Locating a chosen surface energy among films that contain calcium

The goal is a crystal with a surface energy of 3.2 J/m², within 0.1 J/m². The candidates are 8 films that contain calcium. We compute them one after another with PET-OMat-S+D3(BJ) in UPET.

The following table lists the mean nearest-neighbour distance of every candidate from earlier calculations.

| candidate | crystal structure | film | mean nearest-neighbour distance (Å) |
|---|---|---|---|
| Ca2TeSe(11-20) | R3m | 4.7 Å | 2.804 |
| CaMgSi(010) | Pnma | 8.8 Å | 2.755 |
| CaB6(110) | Pm-3m | 11.7 Å | 1.844 |
| CaSnO3(001) | Pnma | 8.4 Å | 2.108 |
| CaZrS3(010) | Pnma | 7.4 Å | 2.516 |
| Ca2IN(11-20) | R-3m | 7.5 Å | 2.517 |
| CaMg2Bi2(0001) | P-3m1 | 7.6 Å | 2.915 |
| CaBe2As2(11-20) | P-3m1 | 7.7 Å | 2.355 |

Among films that contain calcium, those with a larger mean nearest-neighbour distance mostly have a lower surface energy, according to earlier results. The search uses this trend. The first candidate is CaBe2As2(11-20). Its surface energy comes out as 1.0 J/m². The result is too low. We therefore pick a crystal with a smaller mean nearest-neighbour distance: CaB6(110), at 1.844 Å. It gives 3.2 J/m². The search is complete after two runs, as this crystal meets the target within the tolerance.